**The density across crystals of space group P4/mmm that contain oxygen and the search for a desired value**

Among 15 crystals of space group P4/mmm that contain oxygen, we seek one whose density is 5.53 g/cm³ within 0.10 g/cm³, calculating candidates one by one with r2SCAN+D3(BJ) in the unnamed code.

Each candidate's mean atomic mass is known from the outset and appears in the table that follows.

| candidate | mean atomic mass (u) |
|---|---|
| SrZrSO2 | 48.58 |
| LaTi2CuO6 | 39.42 |
| LaCuMo2O6 | 49.04 |
| LaZr2CuO6 | 48.09 |
| Ca2TaAlO6 | 38.41 |
| LiLaTi2O6 | 33.76 |
| BaSnSeO2 | 73.40 |
| SrZrTeO2 | 67.69 |
| LaTi2AgO6 | 43.85 |
| ScAuO2 | 68.48 |
| GaAuO2 | 74.67 |
| InAgO2 | 63.67 |
| AlAuO2 | 63.99 |
| LaTi2AuO6 | 52.76 |
| Ba2HfTiO6 | 59.70 |

For crystals of space group P4/mmm that contain oxygen, previous results indicate that the density tends to be higher when the mean atomic mass is higher. This tendency informs which candidate is tried.

We begin with GaAuO2, which gives 9.51 g/cm³.

To lower the result, a candidate with a lower mean atomic mass is needed, and Ca2TaAlO6 (38.41 u) is calculated next, giving 5.57 g/cm³.

Ca2TaAlO6 meets the target with 5.57 g/cm³, after two runs.